Pressure as a control on the mean nearest-neighbour distance of MgHgH3F (Amm2)

For MgHgH3F (Amm2), we search for the pressure that yields a mean nearest-neighbour distance of 1.8453 Å within 0.0040 Å, running PW91 calculations in SIESTA 5.4.2. Only the settings 0, 2, 4 and 8 GPa enter the calculations, so the answer must come from among them.

Starting at 0 GPa, we find 1.9149 Å.
The value so far is too high. Since pressure usually brings the atoms closer together, the search moves to 4 GPa, which gives 1.8792 Å.
Drawing a straight line through the two latest results puts the target near 7.8 GPa. At 8 GPa, the closest setting on offer, the result is 1.8437 Å.
The search ends at 8 GPa, where 1.8437 Å meets the target after three runs.